Screening of crystals of space group P-6m2 that contain nitrogen for a chosen bulk modulus

Which of 11 crystals of space group P-6m2 that contain nitrogen has a bulk modulus of 318 GPa, within 8 GPa? We calculate bulk modulus for one candidate at a time, at the PBEsol level with the unnamed plane-wave code.

Previously calculated values of the formation energy for all candidates are collected in the table that follows.

```
candidate  formation energy (eV/atom)
YAlN2                         -1.1402
TiV2CN2                       -1.0269
ZrHf3N4                       -1.8617
TiTa2CN2                      -1.0659
TiNb2N3                       -1.4227
TiNb2CN2                      -1.0484
NbW2CN2                       -0.6962
Ta3Nb2N5                      -1.3334
NbMo2CN2                      -0.7409
TiMo3N4                       -0.8815
Sc5AlN6                       -1.7824
```

The choice of candidates relies on a trend from earlier results for crystals of space group P-6m2 that contain nitrogen: a higher formation energy mostly goes with a higher bulk modulus.

The calculation for Ta3Nb2N5 comes first and returns 353 GPa. Next is TiNb2N3, whose formation energy of -1.4227 eV/atom is lower. Its result is 314 GPa. Matching the target of 318 GPa, this crystal is the one sought, found after two runs.